The question is at which strain along [100] under uniaxial stress the density of SiGe2Sn (Cm) reaches 4.66 g/cm³, within 0.01 g/cm³. Calculations with PET-OMat-S in UPET 0.3.1 answer it. Runs are available only at -3, -1.5, 0, +1.5 and +3 %.

At +3 %, the first run gives 4.61 g/cm³. The next run uses +1.5 % and gives 4.65 g/cm³. This choice follows from the last result, which was too low, and from the fact that stretching a crystal usually lowers its density. This meets the target of 4.66 g/cm³ within the tolerance. The search is complete.